### The biaxial strain in the (0001) plane at which Co2NiCu2 (R3m) attains a prescribed volume per atom

This search seeks the biaxial strain in the (0001) plane for which the volume per atom of Co2NiCu2 (R3m) equals 11.212 Å³ within 0.010 Å³. All runs are EAM calculations in LAMMPS. Only the settings -1.5, -1, -0.5 and 0 % are available for calculation.

At 0 %, the first run yields 11.371 Å³. The last result was too high. The relevant physical fact is that stretching a crystal usually gives it more volume. Accordingly, -1 % was chosen next. This run gave 11.209 Å³. This is within the tolerance. The search is complete.